The question is which biaxial strain in its plane brings the work function of Ta2PdS6 (single layer) to 5.752 eV, within 0.005 eV. Calculations with LDA in VASP answer it. Runs are available only at 0, +0.8, +1.6 and +3.2 %.

Run 1 at 0 % yields 5.717 eV. The first run used the setting at one end of the range, and its value came out too low. That leaves only the settings on one side, so +1.6 % is tried next. It gives 5.755 eV. This meets the target of 5.752 eV within tolerance, so no further runs are needed.